A search through crystals of space group P6_3/mmc for a wanted volume per atom

The question in this part is which of 10 crystals of space group P6_3/mmc has a volume per atom of 15.4 Å³, within 0.6 Å³, where the volume per atom is calculated for one candidate at a time with r2SCAN in GPAW. The mean atomic mass of every candidate is already known and is listed in the table below.

| candidate | mean atomic mass (u) |
|---|---|
| CoNi3 | 59 |
| ScTlS2 | 78 |
| Zr2SeC | 68 |
| YAlO3 | 33 |
| SrRuO3 | 47 |
| V3Sn | 68 |
| MgTe2 | 93 |
| NaAuTe | 116 |
| Nb2GaC | 67 |
| Pd | 106 |

Previous results for crystals of space group P6_3/mmc reveal a tendency for a higher mean atomic mass to accompany a larger volume per atom, and the candidates were chosen with this in mind.

1. The first calculation was done for Nb2GaC, and the result is 14.4 Å³.
2. The value is below the target, so the search moves to a candidate with a higher mean atomic mass. This is V3Sn, whose mean atomic mass is 68 u, and it gives 15.5 Å³.

Since this result lies within the tolerance, this crystal is the one being looked for, and the search was complete after two runs.